### A target band gap among crystals that contain boron

The search covers 11 crystals that contain boron. The target is a band gap of 2.217 eV with a tolerance of 0.200 eV, and each candidate is calculated singly with WC in Quantum ESPRESSO. The geometries used here come from an earlier relaxation with PBEsol.

The mean atomic mass of each candidate needs no new calculation. It is given in the table below.

```
candidate,structure,mean atomic mass (u)
GaBSb2,P3m1,81.01
NaBF4,Cmcm,18.30
CrB4,Immm,19.05
B3SbO6,C2,25.02
B3BiO6,C2,33.74
ScGaB2N4,P-42m,24.04
LiGeBO4,I-4,22.05
ScHfB4,Immm,44.45
FeCoB2,Pmc2_1,34.10
YGa4BN6,P3m1,38.55
B6Sb,R-3m,26.66
```

In crystals that contain boron, the band gap and the mean atomic mass have mostly varied in opposite directions in earlier results. The search relies on this tendency when choosing candidates.

The search starts with B3SbO6, which gives 3.885 eV.

The result is above the target. Moving to a higher mean atomic mass leads to YGa4BN6, whose mean atomic mass is 38.55 u. The calculation gives 1.543 eV.

Fitting a straight line through the last two results points to a mean atomic mass of about 34.66 u. FeCoB2 is the closest candidate left, at 34.10 u, and gives 0.000 eV.

With FeCoB2, the value moved away from the target instead of toward it. The mean atomic mass does not account for everything. The search is continued. Since the result is too low, a candidate with a lower mean atomic mass is chosen. B6Sb has a mean atomic mass of 26.66 u and gives 2.030 eV.

At 2.030 eV, the value for B6Sb is close enough to 2.217 eV. The search is complete after four runs.